Calculations with PET-MAD-S 1.6 in UPET are performed on one candidate at a time to find which of 8 crystals of space group P3m1 that contain sulfur has an isotopically pure lattice thermal conductivity at 300 K of 12.87 W/(m K), within 0.50 W/(m K). For each candidate, the transverse speed of sound obtained in earlier calculations is given in the table below.

```
candidate    transverse speed of sound (km/s)
ZnHgS2                                   1.83
Zn4Te2SeS                                2.29
CdHgS2                                   1.50
Cd6SeS5                                  1.74
Mg3Zn3Se2S4                              2.64
Zn3Cd3Se2S4                              2.10
BeHgS2                                   2.25
ZnBeS2                                   3.66
```

In earlier results for crystals of space group P3m1 that contain sulfur, crystals with a higher transverse speed of sound were mostly found to have a higher isotopically pure lattice thermal conductivity at 300 K, and this was taken into account in choosing the next candidate. A value of 9.68 W/(m K) is found for the first candidate, Zn4Te2SeS. To raise the result, a crystal with a higher transverse speed of sound is selected: Mg3Zn3Se2S4 (2.64 km/s). Its calculation yields 13.01 W/(m K). This crystal meets the target within the tolerance and is thus the one being looked for.